Search among crystals that contain gallium for a given c-axis lattice thermal conductivity at 300 K

We search 12 crystals that contain gallium for a c-axis lattice thermal conductivity at 300 K of 6.9 W/(m K), within 1.0 W/(m K). One candidate is calculated at a time, with PET-OMAD-S in UPET 0.3.1. The following table gives the known Debye temperature of the candidates. All values are from earlier calculations.

```
candidate,structure,elastic Debye temperature (K)
GaInN2,P-4m2,457
GaAlSb2,P3m1,251
AlGa2AsP2,I-4m2,390
Ga2In5P7,R3m,309
AlGa2As3,I-4m2,325
Ga2In5As7,R3m,244
Ga2In5N7,R3m,400
Al2GaAs2P,I-4m2,373
Ga3In2N5,R3m,468
Ga2In5Sb7,R3m,201
Ga6Sb2AsP3,P3m1,308
AlGa2In2Sb5,R3m,218
```

For crystals that contain gallium, earlier results link the two properties. Those with a higher Debye temperature mostly have a higher c-axis lattice thermal conductivity at 300 K. The next candidate is chosen on this basis. We start with Al2GaAs2P. It gives 19.2 W/(m K). Above the target, so we move to a lower Debye temperature. Ga2In5P7 has 309 K and gives 23.3 W/(m K). The result for Ga2In5P7 moved away from the target, against the rule of thumb. So Debye temperature is not all that counts. The search goes on. I need a lower value, so I go to a crystal with a lower Debye temperature. For AlGa2In2Sb5, with 218 K, I get 7.3 W/(m K). AlGa2In2Sb5 meets the target of 6.9 W/(m K), with 7.3 W/(m K). The search took three runs.